The question here is at which biaxial strain in the (010) plane the density of Al3In3As2P4 (Cm) reaches 4.139 g/cm³, within 0.006 g/cm³, and we answer it with PET-OMat-S+D3(BJ) calculations in UPET. Only the settings -0.8, 0, +0.8 and +1.6 % are available for runs, so the search is limited to these.

The first run, at 0 %, gives 4.102 g/cm³. Our current value is too low. Physics points the way here: stretching a crystal usually lowers its density. Following that, we moved to -0.8 % and obtained 4.142 g/cm³. This meets the tolerance, and the search is finished.